Adjusting the biaxial strain in the (001) plane to set the volume per atom of ZrN (rock salt)

In this section, the biaxial strain in the (001) plane was sought at which the volume per atom of ZrN (rock salt) reached 11.99 Å³ to within 0.03 Å³. The runs were made with PBEsol in Quantum ESPRESSO. Only the settings 0, +1.2, +2.4 and +3.6 % were open to calculation.

Starting at 0 %, the calculation gave 11.79 Å³. The value obtained so far was too low. Since stretching a crystal usually gives it more volume, the next run used +2.4 %, which gave 12.24 Å³.

The last two runs, joined by a straight line, pointed to about +1.1 %. The next run was therefore made at +1.2 %, the nearest setting available, and gave 12.01 Å³. It fell within the tolerance, so the search stopped at this point.